Among 12 crystals of three elements, the search is for a crystal with a mean nearest-neighbour distance of 2.4826 Å, allowing 0.0300 Å. Each candidate's mean nearest-neighbour distance is computed in turn with revPBE in SIESTA 5.4.2. Each candidate's mean atomic mass is known from the outset and appears in the table below.

| candidate | structure | mean atomic mass (u) |
|---|---|---|
| CaSnF6 | R-3 | 34.1 |
| HfPbO3 | cubic perovskite | 86.7 |
| AlGa5N6 | Cm | 38.3 |
| Ni5CuSb2 | Amm2 | 75.1 |
| TiRuO3 | R3c | 39.4 |
| HfTi2O6 | C2 | 41.1 |
| NbVS4 | Cmmm | 45.3 |
| ZnCd4O5 | I4/m | 59.5 |
| GaInP2 | P-4m2 | 61.6 |
| CrSeO4 | C2/c | 32.5 |
| InAlN2 | P3m1 | 42.5 |
| Cd2SeS | Pmn2_1 | 84.0 |

Earlier results for crystals of three elements show that those with a higher mean atomic mass mostly also have a larger mean nearest-neighbour distance, and this guides the choice among the candidates.

1. Calculated first, CaSnF6 has a mean nearest-neighbour distance of 2.0688 Å.
2. Too low, then. Moving to a higher mean atomic mass leads to GaInP2 (61.6 u), for which the calculation returns 2.4790 Å.

This crystal is therefore the one sought, and the search ends here.